Our aim was to locate the biaxial strain in the (11-20) plane at which SiGe (R3m) has a mean nearest-neighbour distance of 2.353 Å, allowing a deviation of 0.002 Å, and we did this through a series of MACE-MPA-0 calculations in MACE 0.3.16. Our runs are restricted to -3, -2, -1 and 0 %, which means any answer must come from among these points.

We began at -1 % and obtained 2.381 Å. Since stretching a crystal usually moves its atoms apart, and the value found so far was too high, the search shifted to -3 %, where the result was 2.354 Å. Since this is within the tolerance, the search was complete.